**Search among films that contain copper for a set work function**

Question: which of 15 films that contain copper has a work function of 5.25 eV, within 0.05 eV? The work function is calculated for one candidate at a time, with PBE in GPAW 26.7.0. Known mean nearest-neighbour distance values for the candidates, from earlier calculations:

| candidate | crystal structure | film | mean nearest-neighbour distance (Å) |
|---|---|---|---|
| Cu2AgAuSn2(100) | I4mm | 4.2 Å | 2.6118 |
| VCoCu(100) | I4mm | 4.5 Å | 2.3714 |
| YCu(110) | – | 7 Å, Y at the surface | 2.9293 |
| Al4CuRh(100) | I422 | 9.1 Å | 2.4949 |
| NiCu2(111) | fluorite | 12.7 Å | 2.3527 |
| In8CuAu(010) | C222 | 18.3 Å | 2.7922 |
| NiCu(10-10) | R-3m | 4.4 Å | 2.4089 |
| Al3Cu2(10-10) | P-3m1 | 7.2 Å | 2.4937 |
| YCoCuP2(100) | I-4m2 | 5.8 Å | 2.3753 |
| Cu2PdPt(010) | C2/m | 5.5 Å | 2.5806 |
| Al4CuIr(100) | I422 | 6.1 Å | 2.4768 |
| CuAuGe2(10-10) | P-3m1 | 6.9 Å | 2.4960 |
| CuAgF4(001) | P2_1/c | 8.6 Å | 1.9098 |
| CuP2(001) | P2_1/c | 7.0 Å | 2.2172 |
| CuSn4(110) | Ccce | 8.5 Å | 2.7045 |

For films that contain copper, earlier results link a larger mean nearest-neighbour distance with a smaller work function in most cases. Candidates are picked with this in mind.

1. Beginning with CuAuGe2(10-10) gives 4.27 eV.
2. The result is below target. Next comes CuP2(001), whose mean nearest-neighbour distance is smaller at 2.2172 Å, and it gives 5.22 eV.

Match found. The search ends with this crystal.